The 10 crystals that contain arsenic are searched for a refractive index of 1.83, within 0.06, by calculating one candidate at a time with PBEsol in VASP. Values of minimum direct gap for the candidates, taken from earlier calculations:

```
candidate	structure	minimum direct gap (eV)
CaMg2As2	P-3m1	1.58
MgSiAs2	Pna2_1	1.54
Ta2SbAsO8	P1	2.54
Al3AsP2	Imm2	1.44
LiHgAs3O6	R3	2.12
Ga4AsP3	P-4m2	1.37
Al3As2P	Imm2	1.46
AlAs	wurtzite	1.71
KNa2AsO4	I-42m	3.78
CsAsBr4	Cmmm	1.66
```

Earlier results for crystals that contain arsenic show that a larger minimum direct gap mostly goes with a lower refractive index. This guides the choice among the candidates.

1. Starting with Al3As2P gives 3.02.
2. This is too high, so a crystal with a larger minimum direct gap comes next: Ta2SbAsO8, with 2.54 eV. It gives 2.40.
3. A straight line through the last two results puts the target at a minimum direct gap of about 3.53 eV. Of those left, KNa2AsO4 comes nearest (3.78 eV) and gives 1.62.

Minimum direct gap of the wanted crystal, as inferred from the results and the search rule: between 2.54 eV and 3.78 eV. No untried candidate lies in this range, so the search stops here. The closest value, 1.62, belongs to KNa2AsO4.